For a set of 9 films with (0001) faces, a candidate with a surface energy of 2.31 J/m², within 0.06 J/m², was sought. The calculations were performed with UPET and PET-OMAD-S, one candidate at a time. Below, the mean nearest-neighbour distance known from earlier calculations is tabulated for each of the candidates.

```
candidate     crystal structure    film  mean nearest-neighbour distance (Å)
SiO2(0001)               P3_121  12.7 Å                               1.6020
GaAs(0001)                 R-3m   6.7 Å                               2.4054
Pd(0001)                    hcp  13.9 Å                               2.7194
HfSn2(0001)              P6_222  12.8 Å                               2.9478
Li3Ag(0001)            P6_3/mmc  11.6 Å                               2.7396
InAuSn(0001)               R-3m  15.3 Å                               2.8429
GaRu3(0001)            P6_3/mmc   6.5 Å                               2.6018
ZnAlGa(0001)               R-3m  20.6 Å                               2.5593
Na3Bi(0001)            P6_3/mmc   9.6 Å                               3.1477
```

For films with (0001) faces, earlier results indicate that the surface energy is mostly lower when the mean nearest-neighbour distance is larger. This relation was applied in selecting the candidates. The first candidate was Na3Bi(0001), for which a surface energy of 0.25 J/m² was obtained. The value being below the target, the next candidate was SiO2(0001), which has a smaller mean nearest-neighbour distance (1.6020 Å). It gave 2.34 J/m². With 2.34 J/m², SiO2(0001) satisfies the target of 2.31 J/m², and the search was concluded after two runs.